## Tuning the mean nearest-neighbour distance of LaH2F (P6/mmm) by strain along [11-20] under uniaxial stress

The question addressed here is at which strain along [11-20] under uniaxial stress the mean nearest-neighbour distance of LaH2F (P6/mmm) comes to 2.363 Å within 0.002 Å. Calculations with PW91 in GPAW provide the answer. Calculations are available only at the settings -3, -2, -1 and 0 %.

The opening run is made at −2 % and gives 2.350 Å.

It is known that stretching a crystal usually moves its atoms apart. As the result so far is too low, the search moves to 0 %, where the value is 2.373 Å.

A linear estimate from the last two results places the target near −0.9 %. The closest setting available, −1 %, yields 2.362 Å.

This is within the tolerance, and the search ends after three runs.